Ni2AsI (R3m): finding the pressure that gives a chosen Fermi velocity

This section determines the pressure at which Ni2AsI (R3m) attains a Fermi velocity of 2.73 ×10⁵ m/s, with a tolerance of 0.01 ×10⁵ m/s. All runs use rev-vdW-DF2 in VASP. The settings open to calculation are 0, 0.5, 1 and 1.5 GPa.

We begin at 0 GPa. The result is 2.61 ×10⁵ m/s.

With the first run at the edge of the range and its value too low, one side of the range is closed. The next run is at 1 GPa. Its value is 2.75 ×10⁵ m/s.

The runs at 0 GPa and 1 GPa lie on either side of the target. We therefore calculate at 0.5 GPa, obtaining 2.69 ×10⁵ m/s.

The settings 0.5 GPa and 1 GPa are neighbours in the list of those available. The target of 2.73 ×10⁵ m/s lies between their results. Neither result falls within the tolerance. The closer of the two is 1 GPa, with 2.75 ×10⁵ m/s. A straight line between the two results reaches the target at about 0.83 GPa.